Question: at which biaxial strain in the (100) plane does the mean nearest-neighbour distance of K2ZrWO6 (P4/mmm) reach 2.106 Å, within 0.002 Å? Answered with PBEsol calculations in Quantum ESPRESSO. Runs are limited to -2.4, -1.6, -0.8 and 0 %.

At 0 % the calculation gives 2.128 Å. So far the result is too high. Because stretching a crystal usually moves its atoms apart, the search moves to −1.6 %. The result there is 2.107 Å. This meets the target within the tolerance, and no further runs are needed.